The question is this. Which of 13 films with (10-10) faces has a surface energy of 0.728 J/m², within 0.040 J/m²? The surface energy is calculated for one candidate at a time, with PET-OMat-S+D3(BJ) in UPET.

For each candidate, the mean nearest-neighbour distance has already been calculated. We collect these values here.

| candidate | crystal structure | film | mean nearest-neighbour distance (Å) |
|---|---|---|---|
| NaLaTe2(10-10) | R-3m | 6.6 Å | 3.06 |
| LiMgP(10-10) | P-62m | 17.0 Å | 2.50 |
| MgCd2Se3(10-10) | P6_3mc | 11.3 Å | 2.58 |
| Ga3As2P(10-10) | P6_3mc | 6.8 Å | 2.38 |
| CdTe(10-10) | wurtzite | 4.0 Å | 2.78 |
| HfSiC2(10-10) | P6_3mc | 11.7 Å | 1.92 |
| AlInSe3(10-10) | R32 | 3.9 Å | 2.50 |
| AlAs(10-10) | wurtzite | 10.4 Å | 2.42 |
| Sc2InN3(10-10) | P-3m1 | 8.4 Å | 2.10 |
| Zn2SeS(10-10) | P6_3mc | 6.8 Å | 2.30 |
| Mg2Zn3SnSe3S3(10-10) | P31m | 12.1 Å | 2.42 |
| CdHgS2(10-10) | P6_3mc | 7.2 Å | 2.46 |
| ZnS(10-10) | wurtzite | 6.7 Å | 2.26 |

We draw on earlier results for films with (10-10) faces. In these, a larger mean nearest-neighbour distance usually comes with a lower surface energy. The search is guided accordingly.

The starting candidate is CdHgS2(10-10). The value obtained is 0.464 J/m².

This is too low. The next candidate should have a smaller mean nearest-neighbour distance. We take Ga3As2P(10-10), with a mean nearest-neighbour distance of 2.38 Å. It gives 0.753 J/m².

The search is complete after two runs. This is the crystal sought.